**Selecting films that contain aluminium by their minimum direct gap**

We sought the crystal among 11 films that contain aluminium whose minimum direct gap is 0.983 eV, within 0.100 eV. The minimum direct gap was calculated for one candidate at a time with r2SCAN in the unnamed code.

The following table reports, for each candidate, the mean nearest-neighbour distance obtained in earlier calculations.

\begin{tabular}{lrrr}
\hline
candidate & crystal structure & film & mean nearest-neighbour distance (Å) \\
\hline
ScAl3Ga2N6(010) & C2/m & 13.4 Å & 1.991 \\
Al2GaP3(11-20) & P3m1 & 7.7 Å & 2.330 \\
Al4GaSb5(11-20) & R3m & 6.5 Å & 2.658 \\
Al2GaAsP2(010) & Imm2 & 5.9 Å & 2.363 \\
Al4GaAsP4(11-20) & R3m & 3.9 Å & 2.296 \\
Al3GaO6(11-20) & R-3 & 9.8 Å & 1.799 \\
MgAlInO4(11-20) & R3m & 6.6 Å & 1.901 \\
Al2CuAgTe4(100) & I-42m & 9.1 Å & 2.559 \\
Al6As5P(010) & Cm & 12.1 Å & 2.407 \\
AlIn4Sb3As2(11-20) & R3m & 6.8 Å & 2.666 \\
ScZnAlO4(11-20) & R3m & 8.0 Å & 1.888 \\
\hline
\end{tabular}

Among films that contain aluminium, a larger mean nearest-neighbour distance mostly goes with a smaller minimum direct gap, according to earlier results. We use this to guide the search.

The first candidate was Al4GaSb5(11-20), with a minimum direct gap of 0.476 eV. The value was too low. The next candidate, Al2CuAgTe4(100), has a smaller mean nearest-neighbour distance of 2.559 Å, and it gave 1.052 eV. It is therefore the crystal that was looked for. The search required two runs.